**The biaxial strain in the (001) plane that gives In2AsP (P-4m2) a chosen mean nearest-neighbour distance**

For In2AsP (P-4m2), the mean nearest-neighbour distance depends on biaxial strain in the (001) plane. The aim is a value of 2.584 Å, within 0.001 Å. The calculations are done with PBE+D3(BJ) in VASP. The settings at which a calculation may be performed are restricted to -0.5, 0, +0.5 and +1 %.

The first run is at +0.5 %. It gives 2.588 Å. So far the result was too high. It is known that stretching a crystal usually moves its atoms apart. That pointed to 0 % as the next setting. The run gave 2.584 Å. This result is within the tolerance. In total the search used two runs.